Sought: the pressure at which TiAu (CsCl type) has a density of 11.269 g/cm³, within 0.030 g/cm³. Calculated with EAM in LAMMPS 22 Jul 2025. The settings open to calculation are 0, 2.5, 5 and 7.5 GPa, and no others.

The first run, at 7.5 GPa, gives 11.852 g/cm³. The value so far is too high. Since pressure raises the density, the next run uses 5 GPa, which gives 11.660 g/cm³. By a straight line through the last two runs, the target lies near -0.1 GPa. At 0 GPa, the nearest available setting, the result is 11.250 g/cm³. This meets the target within the tolerance. The search ends after three runs.